Calculations with PBEsol in VASP 6.6.1 are used to find the share of O replaced by Se at which the maximum zone-centre vibration frequency of SrO (rock salt) is 292.7 cm⁻¹, within 8.0 cm⁻¹. The available runs are restricted to 0, 25, 50 and 100 %, and no intermediate settings can be computed.

The search begins at 0 %, where the value is 308.7 cm⁻¹. The search began at an extreme of the available settings. The value obtained there was too high, which leaves only settings on one side. Of these, 50 % is taken next and gives 229.7 cm⁻¹. Since the results at 0 % and 50 % bracket the target, an intermediate setting, 25 %, is chosen next. The value there is 288.7 cm⁻¹. The result is within the tolerance, so the search is complete after three runs. Interpolation between the runs places the setting for exactly 292.7 cm⁻¹ at about 20.0 %.

The runs described above are listed below in the order in which they were performed.

```
share replaced (%)  max. vibration at Γ (cm⁻¹)
0                                        308.7
50                                       229.7
25                                       288.7
```